## Effective hole mass as a selection criterion for crystals of space group Immm

An effective hole mass of 1.878 mₑ, within 0.070 mₑ, is the target of this search among 14 crystals of space group Immm. For each candidate, the effective hole mass is obtained from a separate PBEsol calculation in VASP 6.6.1.

Values of band gap from earlier calculations are given for each candidate in the following table.

```
candidate    band gap (eV)
Ti2GeSnO8             1.52
Sc4Al3N7              0.41
Ti3SiO8               1.52
Na5Br2Cl3             4.21
MgPb2Se2S             0.57
AlGa2N3               1.28
Tl2BiAsCl8            1.20
ZrHf2SnO8             2.61
TaNb3Al4O16           1.49
CuBiO2                0.58
Cs2PtS2               1.13
Mg4ZnO5               3.20
Li9Sb2As              0.76
Li3Ag2F5              0.81
```

For crystals of space group Immm, it is known from earlier results that a larger band gap is mostly accompanied by a larger effective hole mass. This trend is used to select the next candidate.

A first calculation is made for AlGa2N3, yielding 0.584 mₑ. This result is below the target, so a crystal with a larger band gap is taken next: Mg4ZnO5, whose band gap is 3.20 eV. It gives 2.117 mₑ. A linear estimate from the last two results places the target near a band gap of 2.90 eV. The closest remaining candidate is ZrHf2SnO8, at 2.61 eV, which yields 1.843 mₑ. This is within the tolerance around the target of 1.878 mₑ, so this crystal is the one sought. The search is ended after three runs.